Task: find which of 13 point defects in crystals that contain scandium has a defect formation energy of 4.638 eV, within 0.500 eV. The defect formation energy is calculated for one candidate at a time with r2SCAN in VASP.

The following outward shifts of the neighbours come from earlier calculations on the candidates.

```
candidate   crystal structure                                                      defect  mean outward shift of neighbours (Å)
ScTaC2                   Pmmn                                Sc vacancy, cell of 31 atoms                                 0.057
ScAl3              Cu3Au type                                Sc vacancy, cell of 31 atoms                                −0.068
Sc2AlIn2N5               C2/m                                In vacancy, cell of 29 atoms                                 0.103
YScAlN3                    Cm                   Y vacancy (site 2 of 2), cell of 23 atoms                                 0.069
Sc3Al3WO12                 R3                                Al vacancy, cell of 37 atoms                                 0.385
Sc5GaN6                 P-6m2                   N vacancy (site 4 of 4), cell of 35 atoms                                 0.062
ScCd3                P6_3/mmc                                Sc vacancy, cell of 23 atoms                                −0.069
Sc2CdO4                spinel                         Sc-on-Cd antisite, cell of 28 atoms                                −0.157
ScZnInO4                  R3m                         Sc-on-Zn antisite, cell of 28 atoms                                −0.002
LuScNi2Sb2                R3m  Ni vacancy (next to 3 Lu, 4 Sb and 1 Sc), cell of 23 atoms                                −0.037
ScCu2IN2                P-6m2                                Cu vacancy, cell of 23 atoms                                 0.124
ScInN2                   Pmm2           Sc-on-In antisite (site 1 of 3), cell of 24 atoms                                −0.049
Sc3AlIn2N6               P4mm                  In vacancy (site 2 of 2), cell of 47 atoms                                 0.041
```

In earlier results on point defects in crystals that contain scandium, outward shifts of the neighbours and defect formation energies mostly rise together, a larger outward shift of the neighbours going with a higher defect formation energy. The search relies on this.

1. First, the Sc-on-Cd antisite in Sc2CdO4 is calculated. Its defect formation energy is −3.414 eV.
2. Next, with a larger outward shift of the neighbours: the Y vacancy in YScAlN3 (0.069 Å), giving 8.501 eV.
3. The linear estimate from the last two results is an outward shift of the neighbours of about −0.004 Å. The closest candidate left is the Sc-on-Zn antisite in ScZnInO4, at −0.002 Å, which gives −3.761 eV.
4. From a straight line through the last two runs, the target lies near an outward shift of the neighbours of 0.047 Å. The In vacancy in Sc3AlIn2N6 (0.041 Å) is nearest among the rest and gives 4.825 eV.

With this crystal the target 4.638 eV is met, and the search ends after four runs.